**Working out the thickness of a film with (110) faces needed for a given electron affinity in KF (rock salt)**

We wanted to find the thickness of a film with (110) faces at which KF (rock salt) had an electron affinity of 0.454 eV, give or take 0.004 eV. For that we ran r2SCAN+D3(BJ)-ATM in the unnamed code. Only the settings 3.8, 9.4, 15 and 20.6 Å are admissible for the calculations.

Our first try was at 20.6 Å, which came out at 0.412 eV.

That first run, at the outermost setting, gave a value that was too low. Nothing lay past it, so we went the other way to 9.4 Å, and the result was 0.454 eV.

This was close enough to 0.454 eV, so no further runs were needed.